**Finding the biaxial strain in its plane at which WS2 (single layer) reaches a given mean nearest-neighbour distance**

At which biaxial strain in its plane does the mean nearest-neighbour distance of WS2 (single layer) reach 2.422 Å, within 0.001 Å? rev-vdW-DF2 calculations in CP2K 2026.2 answer this. Calculations are available only at the following settings: 0, +1, +2 and +3 %.

The search begins at +3 %, with a result of 2.431 Å.
Because stretching a crystal usually moves its atoms apart and the value so far is too high, +2 % is the setting to try next. It gives 2.430 Å.
The change was in the right direction but too small. Going on to 0 % gives 2.420 Å.
With the target between the values at 0 % and +2 %, the search moves to +1 %, which gives 2.426 Å.
The target of 2.422 Å falls between the results for 0 % and +1 %, which are neighbours among the available settings. Neither result is within the tolerance, so the search ends without a match. The nearest value, 2.420 Å, comes from 0 %, and linear interpolation places the target at about +0.3 %.